The aim is to identify the pressure for which ZrPbN2 (P3m1) exhibits a volume per atom of 17.14 Å³ within 0.07 Å³. The calculations employ PET-OMAD-S+D3(BJ) as implemented in UPET. Runs could be performed exclusively at 0, 1.5, 3, 4.5 and 6 GPa, and no intermediate settings were considered.

A first calculation is made at 0 GPa, giving 18.58 Å³.

The value obtained so far is too high. Since pressure lowers the volume per atom, the next run used 1.5 GPa, which gave 17.99 Å³.

The straight line through the preceding two runs meets the target at roughly 3.7 GPa. At the nearest available setting, 3 GPa, the result is 17.56 Å³.

A linear estimate based on the last two runs places the target near 4.5 GPa. The closest available setting is 4.5 GPa, which yields 17.34 Å³.

A straight line through the last two runs reaches the target at approximately 5.9 GPa. The nearest available setting, 6 GPa, gives 17.11 Å³.

The result agrees with the target of 17.14 Å³ within the tolerance, which concludes the search.